### Matching a target mean nearest-neighbour distance within a set of crystals of space group F-43m

The question is which of 8 crystals of space group F-43m has a mean nearest-neighbour distance of 2.6009 Å, within 0.0300 Å. The mean nearest-neighbour distance is calculated for one candidate at a time with PBE in GPAW. The mean atomic mass is already known for every candidate, as listed below.

| candidate | mean atomic mass (u) |
|---|---|
| SiGe5N8 | 35.95 |
| NaLaMgMoO6 | 37.81 |
| TiCo4W | 77.91 |
| ZrSi4GeN8 | 27.73 |
| CaMgRh4O8 | 43.14 |
| InNiCuAg | 86.23 |
| MgPt4Sn | 153.89 |
| InBTeF4 | 47.03 |

Earlier results show that, for crystals of space group F-43m, those with a higher mean atomic mass mostly have a larger mean nearest-neighbour distance. The choice of candidates follows this.

First up is NaLaMgMoO6, and its mean nearest-neighbour distance is 2.0971 Å. This is too low. Going to a higher mean atomic mass leads to InNiCuAg, at 86.23 u, which gives 2.7179 Å. The linear estimate from the last two results is a mean atomic mass of roughly 77.10 u. TiCo4W, with 77.91 u, is the closest of those left, and its result is 2.4766 Å. To sum up the three runs: the results and the search rule point to a mean atomic mass somewhere between 77.91 u and 86.23 u for the crystal we want. Looking through the candidates not yet tried, none has a mean atomic mass in that interval. The best result so far remains 2.7179 Å, for InNiCuAg.